The volume per atom of PtS (P4_2/mmc) should come to 17.6 Å³, within 0.1 Å³. The pressure that achieves this is sought with PBEsol in Quantum ESPRESSO. Runs are possible only at 0, 3, 6 and 12 GPa.

Starting at 0 GPa yields 18.3 Å³.

The value so far is too high. Since pressure lowers the volume per atom, the next setting is 3 GPa. It gives 17.9 Å³.

The last two results, joined by a straight line, point to about 5.2 GPa. At 6 GPa, the closest setting, the value is 17.6 Å³.

That is within the tolerance of the target, so the search ends.